## A screen of crystals of space group R-3m for a chosen longitudinal speed of sound

The task was to find a crystal with a longitudinal speed of sound of 10.656 km/s, within 0.200 km/s, among 12 crystals of space group R-3m. Calculations used PET-OMat-S in UPET 0.3.1, one crystal after another. The mean nearest-neighbour distance of every candidate was already known from earlier calculations. Here they are.

| candidate | mean nearest-neighbour distance (Å) |
|---|---|
| Ti2SiC | 2.27 |
| HfVO4 | 2.11 |
| HfTaSi2 | 2.60 |
| Ag2PSe | 2.65 |
| AlCoNi2 | 2.48 |
| Si5SnN8 | 1.85 |
| K4BeSb2 | 3.04 |
| Ga4InN5 | 2.17 |
| TiNiSi4 | 2.38 |
| Ge3SnTe4 | 3.03 |
| SrHfN2 | 2.36 |
| Ta2Re3 | 2.74 |

Among crystals of space group R-3m, a larger mean nearest-neighbour distance had mostly gone with a lower longitudinal speed of sound in earlier results. We used this to choose.

1. We started with HfTaSi2. It gave 4.577 km/s.
2. The value fell short, so we moved to a smaller mean nearest-neighbour distance. Si5SnN8, at 1.85 Å, gave 10.526 km/s.

With 10.526 km/s, Si5SnN8 was close enough to 10.656 km/s. The search used two runs.